Here the aim was an effective electron mass of 0.57 mₑ, within 0.02 mₑ, among 12 crystals that contain indium. Each candidate was calculated in turn at the WC level in SIESTA.

As a starting point, the following table gives the minimum direct gap of each candidate from earlier calculations.

| candidate | structure | minimum direct gap (eV) |
|---|---|---|
| Sc5InN6 | Cm | 1.803 |
| RbInS2 | I4/mcm | 2.125 |
| InAsO4 | I4_1/a | 1.014 |
| In4SiO8 | C2/m | 1.195 |
| CsInS2 | I4/mcm | 2.098 |
| ScGa2InO6 | R3 | 2.753 |
| AlGaIn2O6 | P-6m2 | 1.951 |
| ScGa2InSe6 | R3 | 0.525 |
| Rb2KInF6 | Fm-3m | 5.387 |
| AlInS3 | R-3 | 1.502 |
| GaInBi2O6 | P-6m2 | 1.845 |
| InTlS2 | I4/mcm | 0.698 |

Earlier results for crystals that contain indium show that those with a larger minimum direct gap mostly have a larger effective electron mass, and this trend guided the choice of candidates.

For ScGa2InSe6, the first candidate, the calculated effective electron mass is 0.07 mₑ. Being too low, the value calls for a larger minimum direct gap. For Rb2KInF6, with 5.387 eV, the result is 0.58 mₑ. This crystal is therefore the one sought, and the search ended after two runs.